Calculations with HSE06 in the unnamed code are used to find the pressure at which the volume per atom of In4BiSb3 (I4mm) equals 28.1 Å³ to within 0.1 Å³. Only the settings 0, 0.5, 1, 1.5 and 2 GPa were available for the runs.

The first run, at 0.5 GPa, gives 29.0 Å³. It is known that pressure lowers the volume per atom. With the present value too high, the next run therefore uses 1 GPa, which yields 28.5 Å³. Drawing a straight line through the last two results puts the target at about 1.40 GPa, so the next run is at 1.5 GPa, the nearest setting available. It gives 28.2 Å³. This is within the tolerance, so the search ends here.